Target volume per atom of ZnSe (zinc blende): determination of the required share of Se replaced by O

Sought is the share of Se replaced by O at which ZnSe (zinc blende) has a volume per atom of 22.692 Å³, within 0.500 Å³. Calculations with PBEsol in GPAW are used. Results can be obtained at 0, 25, 50, 75 and 100 % and at no intermediate or additional settings.

The calculation at 75 % yields 13.959 Å³. This is too low, and the direction is not yet known, so a second run is made at 100 %. It gives 11.784 Å³.

Going the other way, a run at 50 % gives 16.387 Å³. Not far enough yet. The next run is made further on, at 0 %, and gives 22.370 Å³. This is within the tolerance, and the search ends.

A complete list of the runs, in chronological order, is given below.

```
share replaced (%)  volume per atom (Å³)
75                                13.959
100                               11.784
50                                16.387
0                                 22.370
```